Tuning the lattice parameter c of Nb4As3P (C2) by share of Nb replaced by Ta

The aim was to find the share of Nb replaced by Ta at which the lattice parameter c of Nb4As3P (C2) came to 4.8558 Å, within 0.0005 Å. The runs used PBE in VASP. Only a fixed set of settings was available for the simulations: 0, 25, 50, 75 and 100 %.

At 50 %, the starting point, the result was 4.8606 Å.

Too high, and with only one point the direction was unknown. A second run at 100 % gave 4.8560 Å.

This matched 4.8558 Å closely enough, and the search was complete.